To find the pressure at which the density of Mn2AlB2 (Cmmm) comes to 6.08 g/cm³, give or take 0.01 g/cm³, I did a series of PBEsol runs in VASP. The only settings available for runs are 0, 2.5, 5 and 7.5 GPa.

I started at 7.5 GPa, which gives 6.14 g/cm³.

The result so far is too high. Since pressure raises the density, I moved to 2.5 GPa, which gives 6.02 g/cm³.

By a straight line through the two latest results the target lies at about 5.0 GPa. At 5 GPa, the closest available, I get 6.08 g/cm³.

The target of 6.08 g/cm³ is met within the tolerance, and the search stops.

The table below lists every run from this page in the order they were done.

```json
[
  {"pressure (GPa)": 7.5, "density (g/cm³)": 6.14},
  {"pressure (GPa)": 2.5, "density (g/cm³)": 6.02},
  {"pressure (GPa)": 5, "density (g/cm³)": 6.08}
]
```